Which biaxial strain in the (001) plane gives NbMoSi2Ge2 (Pm) a mean nearest-neighbour distance of 2.578 Å, within 0.002 Å? Runs with r2SCAN in VASP settle it. Runs can be done only at -1.5, -0.75, 0, +0.75 and +1.5 %.

At 0 %, the first result is 2.558 Å. So far the result is too low, and stretching a crystal usually moves its atoms apart. The search therefore moves to +1.5 % and obtains 2.577 Å. The result is close enough to 2.578 Å, and the search ends here.